## Selection of films that contain oxygen by electron affinity

Among 8 films that contain oxygen, one is sought whose electron affinity lies within 0.10 eV of 3.27 eV. Candidates are calculated one after the other, using PBE+D3(BJ) in CP2K. The mean nearest-neighbour distances of the candidates come from earlier calculations. They are as follows.

| candidate | crystal structure | film | mean nearest-neighbour distance (Å) |
|---|---|---|---|
| LaBiSe2O(101) | P4/nmm | 7.9 Å | 2.5497 |
| SiO2(0001) | P3_221 | 5.5 Å | 1.5791 |
| ZnO(10-10) | wurtzite | 8.4 Å | 1.9248 |
| GeSnO4(001) | P-42_1m | 12.2 Å | 1.9571 |
| In2O3(0001) | R-3c | 4.9 Å | 2.0608 |
| SnO2(10-10) | P3_121 | 7.6 Å | 1.9977 |
| NaLaO2(11-20) | R-3m | 5.4 Å | 2.3427 |
| GeO2(0001) | P3_121 | 5.8 Å | 1.7084 |

Within films that contain oxygen, the electron affinity is mostly smaller where the mean nearest-neighbour distance is larger. Earlier results show this trend. It guides which candidate comes next.

The first run is for NaLaO2(11-20). Its electron affinity is 1.59 eV. Below the target. The search turns to SnO2(10-10), whose mean nearest-neighbour distance is 1.9977 Å, a smaller value. Its result is 5.82 eV. Too high. In2O3(0001) is chosen next for its larger mean nearest-neighbour distance of 2.0608 Å. The result is 4.59 eV. Search closed without a match after three runs. The results so far and the search rule put the wanted mean nearest-neighbour distance between 2.0608 Å and 2.3427 Å. No untried candidate has a mean nearest-neighbour distance in that interval. The closest result was that of In2O3(0001), at 4.59 eV.